## Searching crystals of three elements for a target longitudinal speed of sound

Which of 11 crystals of three elements has a longitudinal speed of sound of 5.173 km/s, within 0.200 km/s? The longitudinal speed of sound is calculated with PET-OMAD-S in UPET 0.3.1, one candidate at a time. For each candidate, the volume per atom is already known from previous calculations:

| candidate | structure | volume per atom (Å³) |
|---|---|---|
| CaIrSi3 | I4mm | 17.100 |
| La2WO6 | Ccce | 15.554 |
| WSi3O8 | Cmmm | 8.757 |
| YInN2 | R-3m | 13.356 |
| B2PN | P3m1 | 8.677 |
| VWC2 | P-6m2 | 11.228 |
| HfSi7C8 | Pm | 11.012 |
| SiGe6Sn5 | P31m | 27.115 |
| Al2CuIr | P4/mmm | 13.135 |
| Ni2SiGe3 | Pn-3m | 14.622 |
| AlIn3Sb4 | P-43m | 33.078 |

Within crystals of three elements, the longitudinal speed of sound has mostly been lower where the volume per atom is larger, according to earlier results. This rule, limited to crystals of three elements, steers the choice of candidates. The first calculation, for AlIn3Sb4, gives a longitudinal speed of sound of 3.630 km/s. The result falls short, and the next choice is CaIrSi3, whose volume per atom of 17.100 Å³ is smaller. It yields 5.047 km/s. With this result the search is complete, and this is the crystal that was looked for.